**Finding the biaxial strain in the (001) plane that gives CrS2 (Fd-3m) a chosen density**

At which biaxial strain in the (001) plane does the density of CrS2 (Fd-3m) reach 3.905 g/cm³, within 0.010 g/cm³? We answer this with calculations using PBEsol in VASP. Only a fixed set of settings is available. These are -3, -1.5, 0, +1.5 and +3 %.

The first setting tried is 0 %. It yields 3.837 g/cm³.
The last result was too low. The next step follows from the fact that stretching a crystal usually lowers its density. We therefore try -3 %. The run gives 3.972 g/cm³.
A straight line through the last two runs reaches the target at about -1.5 %. The nearest available setting is -1.5 %. It gives 3.901 g/cm³.
The value lies within the tolerance. We stop after three runs.